Among 10 crystals that contain aluminium, a crystal with a band gap of 0.67 eV within 0.10 eV is sought. The band gap is calculated for one candidate at a time, with MS2 in VASP. All structures had previously been relaxed using PBEsol.

Each candidate is listed below with its known mean atomic mass.

| candidate | structure | mean atomic mass (u) |
|---|---|---|
| AlIn2SbAs2 | P3m1 | 88.04 |
| BaAl2PbO6 | P4/mmm | 49.45 |
| Lu3AlN | Pm-3m | 113.18 |
| Al3CoPtIr | P4mm | 87.86 |
| Al3GaB2N6 | P1 | 21.36 |
| YAl5N6 | P2/m | 25.65 |
| AlGa3SbAs3 | Pm | 72.83 |
| NbAlO4 | P-4m2 | 30.65 |
| AlCuBrN | R3m | 46.11 |
| AlHS2 | Pnma | 23.03 |

Among crystals that contain aluminium, a higher mean atomic mass has mostly gone with a smaller band gap in earlier results. The choice of candidate is guided by this.

For AlIn2SbAs2, the first candidate, a band gap of 0.30 eV is obtained. As the last value lies below the target, Al3CoPtIr, with a lower mean atomic mass of 87.86 u, follows. It yields 0.00 eV. The value obtained for Al3CoPtIr moved in the wrong direction, so the mean atomic mass alone does not decide the outcome. Further candidates are calculated. A lower mean atomic mass is sought because the last value is too low. The candidate AlGa3SbAs3 (72.83 u) is taken and gives 0.66 eV. This crystal is therefore the one sought, and the search ends after three runs.